The question is which pressure brings the basal-plane lattice thermal conductivity at 300 K of GaN (wurtzite) to 288.7 W/(m K), within 4.0 W/(m K). Runs with PBEsol in VASP are used to find it. The available runs cover the settings 0, 4, 8 and 12 GPa. No other setting can be run.

A first calculation is made at 12 GPa. It yields 297.8 W/(m K). The first run was made at an extreme setting. Its result was too high. This left only the settings on one side as candidates. The next choice was 4 GPa, which gave 254.6 W/(m K). The runs at 4 GPa and 12 GPa enclose the target. The intermediate setting 8 GPa gives 279.7 W/(m K). The settings 8 GPa and 12 GPa are adjacent in the available range. The target, 288.7 W/(m K), falls between their results. Neither result is within the tolerance, so no setting meets the target. The nearest result comes from 8 GPa and is 279.7 W/(m K). Linear interpolation between the two places the target at about 10.0 GPa.

The complete set of runs is given below in the order of execution.

| pressure (GPa) | basal-plane lattice thermal conductivity at 300 K (W/(m K)) |
|---|---|
| 12 | 297.8 |
| 4 | 254.6 |
| 8 | 279.7 |